PBEsol calculations in Quantum ESPRESSO are used to find at which pressure the mean nearest-neighbour distance of CdS (zinc blende) equals 2.4596 Å, within 0.0070 Å. Calculations can be carried out only at the following settings: 0, 2, 4 and 8 GPa.

A first run at 0 GPa yields 2.5215 Å. Physically, pressure usually brings the atoms closer together. The value so far being too high, the next run uses 4 GPa and produces 2.4745 Å. A run further on, at 8 GPa, follows because the last step went the right way but stopped short. It gives 2.4372 Å. No setting meets the tolerance. The target of 2.4596 Å lies between the results for 4 GPa and 8 GPa, which are neighbouring settings, but neither result is close enough. The closest is 4 GPa, with 2.4745 Å. A straight line between the two results reaches the target at about 5.6 GPa.